## Finding the strain along [001] under uniaxial stress that gives Mn2Sb (P4/nmm) a chosen density

We want the strain along [001] under uniaxial stress that brings the density of Mn2Sb (P4/nmm) to 7.70 g/cm³, to within 0.01 g/cm³. Calculations with PET-OMat-S in UPET are used to find it. In this workflow the setting can take the values -1.5, 0, +1.5 and +3 % and nothing in between.

At 0 %, the first calculation gives 7.61 g/cm³.
The next run uses −1.5 %. It was chosen because the value so far is too low and because stretching a crystal usually lowers its density. The result is 7.70 g/cm³.
With that, the target is reached within the tolerance and the workflow stops.